The goal is a formation energy of -1.403 eV/atom, within 0.040 eV/atom. We test 10 crystals that contain caesium one by one, using SevenNet-l3i5 in SevenNet 0.13.0. Earlier calculations provide the following values of volume per atom.

| candidate | structure | volume per atom (Å³) |
|---|---|---|
| CsLuSe2 | R-3m | 31.87 |
| CsPbICl2 | P4/mmm | 42.11 |
| CsLaNb2O7 | P4/mmm | 16.39 |
| Cs2CdCl2F2 | I4/mmm | 30.87 |
| Cs2TlBiCl6 | Fm-3m | 38.80 |
| CsRbClF | P4mm | 35.61 |
| Cs2CuPBr6 | P4/mmm | 31.17 |
| Cs4PtRuF12 | P-3m1 | 20.06 |
| Cs4NbInBr12 | R-3m | 40.71 |
| CsK3Ag4F12 | P422 | 17.26 |

Among crystals that contain caesium, those with a larger volume per atom mostly have a higher formation energy, according to earlier results. The search uses this trend.

A first calculation, for Cs4PtRuF12, gives -2.307 eV/atom. Below the target, the search moves to a larger volume per atom and takes CsRbClF (35.61 Å³). This gives -2.292 eV/atom. Since this is too low, a crystal with a larger volume per atom is taken next: CsPbICl2, with a volume per atom of 42.11 Å³, which gives -1.400 eV/atom. This crystal matches the target of -1.403 eV/atom. No further candidates are needed.